Candidates from films that contain calcium for a required minimum direct gap

The task is to pick out, from 12 films that contain calcium, a crystal whose minimum direct gap is 6.44 eV within 0.20 eV. Candidates are run one after another with LDA in SIESTA 5.4.2.

Previously calculated mean nearest-neighbour distance per candidate:

```
candidate        crystal structure                     film  mean nearest-neighbour distance (Å)
CaPbTeSe(11-20)                  –   9 Å, Se at the surface                                2.924
Ba2Ca3Cl10(001)                  –  10 Å, Ba at the surface                                2.709
CaTe(110)                rock salt                   20.0 Å                                3.071
Ca2SnO4(010)                  Pbam                    9.7 Å                                2.121
CaPbTeS(11-20)                   –    9 Å, S at the surface                                2.828
CaSiGe(11-20)                  R3m                    9.7 Å                                2.585
CaZn2Sb2(11-20)              P-3m1                    8.8 Å                                2.726
Ca3Mg2Cl10(001)                  –  10 Å, Mg at the surface                                2.491
CaCl2(001)                       –  10 Å, Ca at the surface                                2.632
CaPbTe2(11-20)                   –   9 Å, Te at the surface                                3.037
Sr2Ca3Cl10(001)                  –  10 Å, Sr at the surface                                2.693
CaSO4(001)                    Cmcm                    7.0 Å                                1.617
```

Guide for the search: among films that contain calcium, the mean nearest-neighbour distance and the minimum direct gap have mostly moved in opposite directions in earlier results, a larger mean nearest-neighbour distance going with a smaller minimum direct gap.

Started with Ca3Mg2Cl10(001). Its minimum direct gap comes out at 4.81 eV. Too low, so next a crystal with a smaller mean nearest-neighbour distance: Ca2SnO4(010) (mean nearest-neighbour distance 2.121 Å), which gives 2.72 eV. Ca2SnO4(010) breaks the rule of thumb, moving away from the target. So the mean nearest-neighbour distance does not settle the matter by itself. Carrying on. Result below target. Next candidate CaSO4(001), whose mean nearest-neighbour distance of 1.617 Å is smaller. It gives 6.46 eV. This crystal meets the target of 6.44 eV. Search ended after three runs.